Si2GeSnO8 (Imm2): choosing the strain along [010] under uniaxial stress to obtain a given volume per atom

Calculations with VASP, using r2SCAN, are employed to determine the strain along [010] under uniaxial stress at which the volume per atom of Si2GeSnO8 (Imm2) equals 9.35 Å³ to within 0.01 Å³. Calculations are, however, available only at 0, +0.5, +1 and +1.5 %, so the answer must be drawn from these settings alone.

The first run, at +0.5 %, gives 9.31 Å³.
It is known that stretching a crystal usually gives it more volume. As the result obtained so far is too low, the search moves accordingly to +1 %, where the value is 9.35 Å³.
The result lies within the tolerance, so no further runs are needed.